At which biaxial strain in the (0001) plane does the density of GaIn3Se4 (P3m1) come to 5.373 g/cm³, within 0.010 g/cm³? This is determined from PBE+D3(BJ) calculations carried out in VASP. The set of settings at which runs are possible is limited to -3, -2, -1 and 0 %.

The initial run is made at −3 % and yields 5.612 g/cm³. The current value is too high. It is known that stretching a crystal usually lowers its density. The search therefore moves to −2 %, which yields 5.529 g/cm³. A linear estimate from the last two runs gives about −0.1 %. Since 0 % is the nearest available setting, it is used next, yielding 5.372 g/cm³. The target, 5.373 g/cm³, is thus reached within the tolerance after three runs.